Among 12 crystals of space group I-4, which one reaches a band gap of 1.02 eV, to within 0.07 eV? Candidates are calculated one by one with PBE+D3(BJ) in GPAW 26.7.0.

Earlier calculations provide the volume per atom for all candidates, listed here.

| candidate | volume per atom (Å³) |
|---|---|
| Si4GeC5 | 10.67 |
| Ga2HgS4 | 22.62 |
| Ga2CdSe4 | 25.51 |
| Ga2HgTe4 | 31.47 |
| GaInCu2Te4 | 28.34 |
| Ga2HgSe4 | 25.69 |
| BPO4 | 10.62 |
| AlGaCu2S4 | 18.49 |
| Si4SnC5 | 11.27 |
| Si4PbC5 | 11.54 |
| GaInCu2S4 | 19.88 |
| GaInCu2Se4 | 23.15 |

For crystals of space group I-4, earlier results suggest that a larger volume per atom mostly goes with a smaller band gap, and the choice of candidates follows this. I start with Ga2CdSe4, which gives 1.40 eV. Too high, so I pick GaInCu2Te4, whose volume per atom is larger at 28.34 Å³. Its result is 0.28 eV. The last two results, on a straight line, call for a volume per atom near 26.47 Å³. Ga2HgSe4 comes closest with 25.69 Å³ and gives 0.99 eV. That matches the target of 1.02 eV, and the search stops after three runs.